Setting the pressure so that W2SeS3 (P3m1) has the required band gap

Task: determine the pressure for which the band gap of W2SeS3 (P3m1) equals 1.45 eV to within 0.01 eV, using GFN1-xTB calculations in tblite. Only 0, 1.5, 3 and 4.5 GPa may be used as settings for the runs.

Run 1 at 0 GPa: 1.57 eV.

The first run, at the outermost setting, gave a value that is too high. With that, the search can only move in one direction. Next comes 1.5 GPa, with a result of 1.54 eV.

Right direction, but not far enough. The next run, at 3 GPa, gives 1.45 eV.

The result agrees with the target of 1.45 eV within the tolerance, so no further runs are needed.